Among 13 crystals of two elements, the aim is a band gap of 2.60 eV (tolerance 0.10 eV). Candidates are calculated one by one using HSE06+D3 in VASP. The table lists the mean nearest-neighbour distance for every candidate, taken from previous calculations.

\begin{tabular}{lr}
\hline
candidate & mean nearest-neighbour distance (Å) \\
\hline
HfS3 (P2\_1/m) & 2.312 \\
BiSe2 (C2/m) & 2.585 \\
SnSe2 (P6\_3mc) & 2.699 \\
SnSe2 (CdI2 type) & 2.699 \\
SO2 (Aea2) & 1.423 \\
MoS2 (R3m) & 2.381 \\
SiTe2 (C2/c) & 2.514 \\
Te2C (Pa-3) & 1.896 \\
GeS2 (P2\_1/c) & 2.214 \\
HfS2 (CdI2 type) & 2.532 \\
AuCl3 (P2\_1/c) & 2.267 \\
GaTe (R-3m) & 2.553 \\
HgSe (P3\_221) & 2.508 \\
\hline
\end{tabular}

Earlier results for crystals of two elements show that a larger mean nearest-neighbour distance mostly goes with a smaller band gap, which guides the choice of candidates.

First, HfS2 is calculated, yielding 1.97 eV. Too low: the next candidate needs a smaller mean nearest-neighbour distance. HfS3, at 2.312 Å, yields 1.93 eV. HfS3 departs from the rule of thumb, as its result lies further from the target. Factors beyond mean nearest-neighbour distance play a role. Since the value lies below the target, we choose GeS2, a crystal with a smaller mean nearest-neighbour distance (2.214 Å). It returns 3.70 eV. The last two results, joined by a straight line, point to a mean nearest-neighbour distance of roughly 2.275 Å. AuCl3, with 2.267 Å, is nearest among those left and returns 2.60 eV. After four runs, this crystal is identified as the one sought.